The aim is the strain along [100] under uniaxial stress at which the density of BaSn2PbO6 (P4/mmm) comes to 8.160 g/cm³, within 0.004 g/cm³. The runs use PBEsol in VASP. The accessible settings are limited to -1, -0.5, 0, +0.5 and +1 %.

The first run, at 0 %, gives 8.136 g/cm³. It is known that stretching a crystal usually lowers its density. The value so far is too low, so the search continues with -0.5 %, which yields 8.157 g/cm³. This matches the target within the tolerance. The search ends here, after two runs.